# Cr3PtN (Pm-3m): density against biaxial strain in the (111) plane

For Cr3PtN (Pm-3m), the density depends on the biaxial strain in the (111) plane. This search finds the biaxial strain in the (111) plane that gives a density of 10.42 g/cm³, within 0.02 g/cm³. The calculations are done with PBE in GPAW. Calculations are restricted to the settings 0, +1.2, +2.4 and +3.6 %.

The first run is at +1.2 %. It gives 10.57 g/cm³. The value so far is too high. Since stretching a crystal usually lowers its density, the next setting is taken from the side this points to. That setting is +3.6 %. It gives 10.26 g/cm³. The last two results define a straight line. This line meets the target at about +2.4 %. The next run uses the nearest setting, +2.4 %, and gives 10.41 g/cm³. The result is close enough to the target. The search finishes after three runs.